Searching crystals that contain molybdenum for a given longitudinal speed of sound

The question is which of 13 crystals that contain molybdenum has a longitudinal speed of sound of 6.78 km/s, within 0.10 km/s. The longitudinal speed of sound is calculated for one candidate at a time with PBE in VASP 6.6.1. The mean atomic mass is already known for every candidate, as listed below.

```
candidate   structure  mean atomic mass (u)
Al4RuMo          Cmmm                 50.82
WMo              Cmmm                139.90
WMo2             Fmmm                125.25
NbMo             Cmmm                 94.43
Cd3Mo      Cu3Au type                108.30
MoSiAs         P4/nmm                 66.32
Ti2PtMo       Heusler                 96.69
TaMo             Cmmm                138.45
TiMoN2       P6_3/mmc                 42.96
AlMoN2           P3m1                 37.74
NbWMo2        Heusler                117.16
HfMoCN           P3m1                 75.11
Cs2MoCl6        Fm-3m                 63.83
```

Earlier results show that, for crystals that contain molybdenum, those with a higher mean atomic mass mostly have a lower longitudinal speed of sound. The choice of candidates follows this.

1. Starting with Cd3Mo, the calculated longitudinal speed of sound is 4.19 km/s.
2. Too low, so the next choice is TiMoN2, whose mean atomic mass is lower at 42.96 u. The result is 8.98 km/s.
3. A linear estimate based on the last two results points to a mean atomic mass of around 72.97 u. I took HfMoCN, whose mean atomic mass of 75.11 u is closest, and got 6.72 km/s.

So this is the one, and the search ends after three runs.